The task is to find a pressure for WSi2 (I4/mmm). At that pressure, the volume per atom should be 13.21 Å³, within 0.09 Å³. Calculations with PBE in the unnamed plane-wave code answer this. The settings at which a calculation may be performed are restricted to -2, -1, 0, 3, 7, 15, 30, 50, 75 and 100 GPa.

The search begins at 0 GPa. There the value is 13.68 Å³.
So far the result was too high. It is known that pressure lowers the volume per atom. That pointed to 50 GPa as the next setting. The run gave 11.63 Å³.
A linear estimate from the last two runs points to about 11.5 GPa. The run at 15 GPa is the nearest possible. Its value is 12.87 Å³.
A linear estimate puts the target near 5.4 GPa. The nearest setting available is 7 GPa. There the result is 13.27 Å³.
The run at 7 GPa gives 13.27 Å³. This meets the target of 13.21 Å³. The search took four runs.